Goal: find, among 9 crystals that contain carbon, a crystal with a density of 6.01 g/cm³, within 0.40 g/cm³. We run SevenNet-l3i5 in SevenNet 0.13.0 on one candidate at a time.

Here's the mean atomic mass of each candidate, which we already know:

```
candidate         mean atomic mass (u)
Ta3AlC (Pm-3m)                   116.4
Ge2Sn5C3 (P3m1)                   77.5
Hf7NbC4 (R3m)                    115.9
SiC3O8 (C2)                       16.0
TiNbSiC (R3m)                     45.2
GeSnPb3C3 (Pmm2)                 106.1
Si7C (Cm)                         26.1
Sc2CO (P-6m2)                     29.5
Ti2Cr2C3 (C2/m)                   33.7
```

For crystals that contain carbon, a higher mean atomic mass has mostly gone with a higher density in earlier results, so that's a useful guide here.

We begin with GeSnPb3C3 and get a density of 8.53 g/cm³. The value being too high, the search turns to Ge2Sn5C3, which has a lower mean atomic mass (77.5 u). Its calculated value is 6.28 g/cm³. This crystal fits, and the search ends after two runs.